**Which of the crystals of four elements has the wanted band gap**

There are 13 crystals of four elements to choose from, and the goal is a band gap of 0.4 eV within 0.1 eV. Candidates are calculated in turn with LDA in GPAW. The table lists the formation energy for each candidate, as obtained in earlier calculations.

```
candidate    structure  formation energy (eV/atom)
Li2VSbO6           R-3                       −2.23
TiAgRhRu         F-43m                       −0.08
Al3GaSb2As2       Cmm2                       −0.26
AlGaInAs3           Cm                       −0.32
Cs2TlBiF6        Fm-3m                       −2.56
Cs2CdHgCl6       Fm-3m                       −1.55
Ca2NbAlO6        Fm-3m                       −3.36
WMoGeC            P3m1                       −0.02
AlTlAsP           P3m1                       −0.13
TiWCN             P3m1                       −0.91
HfTaNbC3          Imm2                       −0.81
K2PtSeS           Pmmn                       −1.00
Na2Cu2TeSe        P4mm                       −0.52
```

Earlier results for crystals of four elements show that those with a higher formation energy mostly have a smaller band gap. That guides the choice of the next candidate.

For TiWCN, the first candidate, the result is 0.0 eV.

Since the value falls short, a candidate with a lower formation energy comes next. That is Cs2CdHgCl6 (−1.55 eV/atom), which gives 0.4 eV.

The value is acceptably close to 0.4 eV, which makes this crystal the answer.